Adjustment of the biaxial strain in the (100) plane to reach a chosen mean nearest-neighbour distance for Sr2CoNiO6 (P4/mmm)

Target: a mean nearest-neighbour distance of 2.032 Å for Sr2CoNiO6 (P4/mmm), within 0.002 Å. The setting varied is biaxial strain in the (100) plane, and each run is carried out with PBE in SIESTA 5.4.2. The permitted settings are fixed at -3.6, -2.4, -1.2 and 0 %, and no other values can be requested.

Starting at -2.4 % gives a value of 2.046 Å.

At this point the result is too high. It is known that stretching a crystal usually moves its atoms apart, so the search moves to -3.6 %, obtaining 2.031 Å.

With this value inside the tolerance, the workflow finishes.